Consider C (diamond). Calculations with r2SCAN in the unnamed code are used to find the shear strain between [001] and [110] at which its mean nearest-neighbour distance equals 1.5341 Å, to within 0.0010 Å. We are restricted to the settings 0, +1.12, +2.25 and +3.38 %, and no other runs can be performed.

Our first run is made at +2.25 %, and it gives 1.5266 Å. We are below the target and do not yet know the direction to move in, so we calculate at 0 % as well and get 1.5416 Å. The straight line through the two latest runs meets the target at about +1.1 %. Taking the nearest available setting, +1.12 %, we find 1.5341 Å. Since this is close enough to the target of 1.5341 Å, no further runs are needed.